Worked solution: a target Young's modulus among crystals that contain silicon

Question: which of these 9 crystals that contain silicon reaches a Young's modulus of 223.89 GPa, within 10.00 GPa? I answer it by calculating candidates one by one with rigid-ion Morse in LAMMPS. The table below shows the volume per atom for every candidate, taken from earlier calculations.

```
candidate      structure  volume per atom (Å³)
TiSi2Ge4SnO16       Pmm2                   9.6
TiSiSn2O8            P-1                  10.6
Zr2TiSiO8           C2/m                  11.1
Si3SnO8               C2                  14.8
Mg4SiSnO8            I-4                  12.7
SiGe2SnO8           Immm                   9.8
SiGe3O8             C2/m                   9.1
ZnSiO3               R3c                   8.9
Sr2SiGeO6          Fm-3m                  10.8
```

Among crystals that contain silicon, a larger volume per atom has mostly gone with a lower Young's modulus in earlier results, and this guides my choice.

First I calculate Mg4SiSnO8: 70.85 GPa. The value is too low, so the next candidate is TiSiSn2O8, with a smaller volume per atom of 10.6 Å³. It yields 316.63 GPa. I draw a straight line through the last two results. It meets the target at a volume per atom near 11.4 Å³, so I take Zr2TiSiO8, with 11.1 Å³, and get 315.55 GPa. After three runs, the results and the rule that guided the search place the wanted crystal at a volume per atom between 11.1 Å³ and 12.7 Å³. None of the candidates I have not yet tried has a volume per atom in that range, so the search ends without a match. The closest result I obtained was that of Zr2TiSiO8, at 315.55 GPa.